Locating the strain along [001] under uniaxial stress at which CaF2 (fluorite) attains a given uniaxial stress

We seek the strain along [001] under uniaxial stress at which the uniaxial stress of CaF2 (fluorite) equals -1.310 GPa to within 0.100 GPa. The calculations use MACE-MPA-0 as implemented in MACE. Runs are limited to -1, -0.5, +0.5 and +1 %, and no intermediate settings are available.

We begin at +1 %, which gives 1.222 GPa. Physically, more stretching needs more tensile stress. As the value so far is too high, the next run was made with +0.5 %, which yields 0.615 GPa. Drawing a straight line through the two most recent points gives about -1.09 % for the target. The closest setting we can use is -1 %, and it yields -1.255 GPa. With this, the target of -1.310 GPa is met within the tolerance, and the search stops here.